Searching crystals of three elements for a target density

We search among 11 crystals of three elements for one with a density of 5.428 g/cm³ within 0.200 g/cm³, computing one candidate at a time with PBEsol in SIESTA 5.4.2. Each candidate comes with a known mean atomic mass, as listed here:

| candidate | mean atomic mass (u) |
|---|---|
| TaPbTe3 (P6_3/mmc) | 154 |
| AlNiRh (P3m1) | 63 |
| Ti2NbAl6 (C222) | 39 |
| KInTe2 (I4/mcm) | 102 |
| LiInO2 (Cmmm) | 38 |
| ZnInSb (P4/nmm) | 101 |
| Cr2CuS4 (C2/m) | 42 |
| MgZnO2 (R3m) | 30 |
| CsMn2P2 (I4/mmm) | 61 |
| LiTiS2 (P-3m1) | 30 |
| Al2BP3 (Imm2) | 26 |

Earlier results indicate that, among crystals of three elements, the density is mostly higher when the mean atomic mass is higher. We let this guide the search.

We start with Ti2NbAl6. The calculation gives 3.897 g/cm³. This is too low, so we take a crystal with a higher mean atomic mass next: AlNiRh, whose mean atomic mass is 63 u. It gives 8.226 g/cm³. Drawing a straight line through the last two results, we expect the target at a mean atomic mass of about 47 u. The nearest candidate left is Cr2CuS4 (42 u), which yields 4.847 g/cm³. Since the result is too low, we go to a higher mean atomic mass: CsMn2P2, at 61 u, gives 4.973 g/cm³. We end the search after four runs with no crystal found. Applied to the values obtained, the rule that guides the search requires a mean atomic mass between 61 u and 63 u. All untried candidates lie outside this window. The closest value is CsMn2P2's, 4.973 g/cm³.